Which of the 8 crystals that contain zirconium has a density of states near the Fermi level of 0.444 states/eV per atom, within 0.030 states/eV per atom? To answer this, candidates were calculated one after another with PBEsol+SOC in FLEUR. The structures were not relaxed in this step but had already been optimised with PBE.

For each candidate the mean atomic mass is already available, and the values are listed below.

| candidate | structure | mean atomic mass (u) |
|---|---|---|
| Zr3Hf | Cu3Au type | 113.04 |
| ZrTaC2 | Pmmm | 74.05 |
| MgZr3 | Cu3Au type | 74.49 |
| Zr3Cd | Cu3Au type | 96.52 |
| ZrTaGe2 | Pmmm | 104.36 |
| ZrTaSi2 | Pmmm | 82.09 |
| Zr3Al | Cu3Au type | 75.16 |
| ZrTiN2 | P4/mmm | 41.78 |

Earlier data for crystals that contain zirconium suggest that the mean atomic mass and the density of states near the Fermi level vary together: where the mean atomic mass is higher, the density of states near the Fermi level is mostly higher as well. The choice of candidates followed this pattern.

Zr3Cd was calculated first, with a density of states near the Fermi level of 0.969 states/eV per atom.

The result lies above the target. The next candidate, ZrTaC2, has a lower mean atomic mass (74.05 u) and gave 0.425 states/eV per atom.

This crystal thus satisfies the target of 0.444 states/eV per atom and concludes the search.